At what pressure does the lattice parameter c of Zn3Cd2SeS4 (R3m) come to 49.0527 Å (within 0.0100 Å)? To find out, we ran r2SCAN calculations in VASP 6.6.1. Runs can only be done at the following settings: 0, 0.5, 1 and 1.5 GPa.

We start at 1.5 GPa and get 48.9641 Å. Given that pressure usually shortens the lattice parameters, and with the last value too low, the search moves on to 0.5 GPa. That run gives 49.1536 Å. From a straight line through the last two points, the target should be at roughly 1.03 GPa. At 1 GPa, the nearest setting, we get 49.0580 Å. This is close enough to the target of 49.0527 Å, which ends the search after three runs.